## A set band gap sought among crystals of space group I-42d

The question was which of 13 crystals of space group I-42d came to a band gap of 0.79 eV, within 0.10 eV. Candidates were calculated one after the other with LDA in Quantum ESPRESSO.

Values of mean nearest-neighbour distance from earlier calculations, one per candidate:

```
candidate,mean nearest-neighbour distance (Å)
LiPN2,1.74
MgSiN2,1.83
MgGeP2,2.36
CdGeP2,2.37
GaAlN2,1.89
AlAuSe2,2.43
AlAgO2,1.90
LiBS2,2.03
ZnGeP2,2.32
GaAgTe2,2.64
AlCuSe2,2.37
MgGeAs2,2.46
MgGeN2,1.91
```

The next candidate was chosen using earlier results for crystals of space group I-42d, in which a larger mean nearest-neighbour distance mostly came with a smaller band gap. Run 1 was on MgGeP2. The band gap came to 1.25 eV. Above target, so the search went to MgGeAs2, whose mean nearest-neighbour distance of 2.46 Å is larger. Result: 0.71 eV. Its result lay within the tolerance, so this was the crystal looked for. The search ended after two runs.